### Screening of crystals that contain germanium for a given shear modulus

This search looks for a shear modulus of 16.1 GPa, within 3.0 GPa, among 9 crystals that contain germanium. Each candidate is calculated in turn with SevenNet-0 in SevenNet 0.13.0. Earlier calculations give the formation energy of each candidate, as listed below.

| candidate | formation energy (eV/atom) |
|---|---|
| CoSiGe (P4/nmm) | −0.329 |
| Si4GeSn3 (R3) | 0.276 |
| InFe2Co4Ge (R-3m) | −0.107 |
| HfSi2GeO8 (Pm) | −2.525 |
| ThOs2Ge2 (I4/mmm) | −0.467 |
| LuTaSiGeO8 (I-4m2) | −2.696 |
| Ge3Te2Se (I4/mmm) | −0.133 |
| Si3Ge2SnN8 (Pm) | −0.520 |
| Ag4GeCS6 (Cm) | −0.016 |

Earlier results for crystals that contain germanium show that a higher formation energy mostly goes with a lower shear modulus. This trend guides the choice of candidates.

1. Ge3Te2Se is calculated first. The result is 30.7 GPa.
2. The value lies above the target, so we move to a higher formation energy. Si4GeSn3 has 0.276 eV/atom and gives 14.8 GPa.

This lies within the tolerance, so this crystal is the one looked for.